The task is to identify which of 13 crystals that contain arsenic has an effective electron mass of 0.78 mₑ within 0.03 mₑ. Candidates are calculated one after another with PBEsol, using SIESTA. The following table lists the band gap of the candidates as determined in earlier calculations.

| candidate | structure | band gap (eV) |
|---|---|---|
| GaIn4As2P3 | I-4m2 | 0.3 |
| Al4Sb2AsP | Cm | 0.8 |
| AlB2As2P | P3m1 | 0.7 |
| Al2Ga2SbAs2P | P2 | 0.5 |
| Mg3As2 | Pn-3m | 0.5 |
| Ga2In3As2P3 | Cm | 0.4 |
| RbLaAsCl | R3m | 1.8 |
| Al4SbAs3 | P-43m | 0.7 |
| CsLaAsCl | R3m | 1.6 |
| Al4SbAs3 | Cm | 1.1 |
| RbCa2AsSe | I-4m2 | 0.3 |
| Li4Zn4As3P | P-43m | 1.0 |
| LaScAs2O8 | I-4m2 | 3.1 |

In earlier results for crystals that contain arsenic, the band gap and the effective electron mass mostly increase together. This relation, limited to crystals that contain arsenic, served as a guide in the search.

The search is started with Al4Sb2AsP, which gives 0.33 mₑ. This result is too low, so a crystal with a larger band gap is taken next: RbLaAsCl, with a band gap of 1.8 eV. It gives 1.02 mₑ. A straight line through the last two results places the target at a band gap of about 1.5 eV. Of the remaining candidates, CsLaAsCl (1.6 eV) comes closest and gives 0.79 mₑ. The target is met by CsLaAsCl, which gives 0.79 mₑ. In total, three runs were required.